Which of these 14 crystals that contain strontium has a maximum zone-centre phonon frequency without LO shift of 710.2 cm⁻¹, within 20.0 cm⁻¹? I calculate the maximum zone-centre phonon frequency without LO shift one candidate at a time, with HSE06 in the unnamed plane-wave code. I start from the volumes per atom calculated earlier for each candidate.

```
candidate   structure  volume per atom (Å³)
KSrZr2O6       P4/mmm                 14.34
SrCuSeF        P4/nmm                 18.42
Sr2NiCuSb2      P-6m2                 25.85
SrCuAuGe2       I-4m2                 20.13
SrGa2Au3       P6/mmm                 20.80
BaSrPb2O6        Imm2                 15.10
Sr2NiCuP2       P-6m2                 20.33
SrIrAs       P6_3/mmc                 23.21
SrCuAgGe2       I-4m2                 20.30
SrC2             C2/m                 19.34
SrZnCuGe2       I-4m2                 19.51
SrMnTeO6         P312                 13.40
SrCuPdGe2       I-4m2                 19.36
SrReTeO6         P312                 14.74
```

Earlier results for crystals that contain strontium show that those with a larger volume per atom mostly have a lower maximum zone-centre phonon frequency without LO shift. I use this to choose candidates.

I start with SrIrAs. Its maximum zone-centre phonon frequency without LO shift comes out at 244.4 cm⁻¹. That is below the target. Next is SrCuAuGe2, with a smaller volume per atom of 20.13 Å³. Result: 222.1 cm⁻¹. The rule of thumb fails for SrCuAuGe2: its result moved away from the target. The volume per atom alone is not enough. I continue. With the result too low, BaSrPb2O6 is chosen next for its smaller volume per atom of 15.10 Å³. It gives 650.8 cm⁻¹. The last two results, joined by a straight line, point to a volume per atom of about 14.40 Å³. I pick KSrZr2O6, at 14.34 Å³, and get 759.8 cm⁻¹. Linear estimate: the target lies near a volume per atom of 14.69 Å³. The closest remaining candidate is SrReTeO6 (14.74 Å³), which gives 721.6 cm⁻¹. This crystal meets the target. Done after five runs.